We're searching for the biaxial strain in the (0001) plane that gives Si3Ge (R3m) a density of 3.12 g/cm³, plus or minus 0.01 g/cm³, by running Tersoff in LAMMPS 22 Jul 2025 at several settings. Runs exist for -2.4, -1.2, 0, +1.2 and +2.4 %. Those are the only settings we can pick from.

So first we try 0 %. That gives 3.16 g/cm³. The current value is too high. It is known that stretching a crystal usually lowers its density. Following that, the next setting is +2.4 %, with a result of 3.04 g/cm³. A linear estimate from the last two points puts the target near +0.8 %. So we go to +1.2 %, the closest available setting, and get 3.10 g/cm³. Between 0 % and +1.2 % there is no other setting to try, and the target of 3.12 g/cm³ lies between their results. Neither is within the tolerance. The best we have is +1.2 %, with 3.10 g/cm³. A straight-line interpolation suggests the target would sit near +0.8 %.